The task is to find a crystal with a maximum gap near the Fermi level of 5.98 eV, within 0.20 eV, among 9 point defects in crystals that contain indium. The maximum gap near the Fermi level of each candidate is computed separately with HISS in the unnamed code.

Values of distance to the site's neighbours for the candidates, known from earlier calculations, are given in the table.

```
candidate,crystal structure,defect,mean distance to neighbours (Å)
CuInS2,I-42d,"Sb-doped, cell of 32 atoms",2.6207
In7As4P3,R3,"Si-doped, cell of 28 atoms",2.5553
Na3InP2O8,C2/m,"Se-doped, cell of 42 atoms",2.1608
InCuSe2,I-42d,10% Sb,2.7523
In2Si2O7,C2/m,"Ga-doped, cell of 44 atoms",2.0114
InAgSe2,I-42d,"S-doped, cell of 40 atoms",2.5250
In2S3,R-3c,"Fe-doped, cell of 40 atoms",2.4999
In2CdO4,spinel,25% Ga,2.0271
GaIn3Sb4,I-42m,"B-doped, cell of 32 atoms",2.3473
```

Among point defects in crystals that contain indium, a larger distance to the site's neighbours mostly goes with a smaller maximum gap near the Fermi level, according to earlier results. The search uses this rule. Start with Fe-doped In2S3. The result is 2.32 eV. This is too low, so a crystal with a smaller distance to the site's neighbours is tried next: In2CdO4 with 25% Ga, whose distance to the site's neighbours is 2.0271 Å. It gives 3.65 eV. The result is below target, so a smaller distance to the site's neighbours is called for. Ga-doped In2Si2O7 has 2.0114 Å and comes out at 6.00 eV. The result meets the target of 5.98 eV, so this is the crystal that was looked for.